**Finding a crystal with a given density among crystals that contain silicon**

We look for a crystal among 11 crystals that contain silicon whose density is 8.7 g/cm³, to within 0.3 g/cm³. Candidates are calculated one by one with PBEsol in GPAW 26.7.0.

Before the search, we already know the mean atomic mass of each candidate, as listed below.

```
candidate    structure  mean atomic mass (u)
Ti2SiGe3          C222                    57
Pd4SiGe3            Pm                    84
Hf2SiGe         Pmc2_1                   114
TaNbSi2Ge2          Cm                    79
CoSi              Pmmn                    44
LaIr3SiGe       P6/mmm                   136
Pd3Pt3Si2Ge       Amm2                   115
Si2GeN4             Cc                    26
SiGe7Sn2          Imm2                    77
TaWSi2Ge2           Cm                    94
Zr2HfTiSi4          Pm                    65
```

Earlier results for crystals that contain silicon show that those with a higher mean atomic mass mostly have a higher density. This guides the choice of the next candidate.

1. We start with Zr2HfTiSi4. Its density is 6.5 g/cm³.
2. The value lies below the target. The next candidate, Pd4SiGe3, has a higher mean atomic mass of 84 u and yields 9.0 g/cm³.

This is the crystal we were looking for, and the search ends here.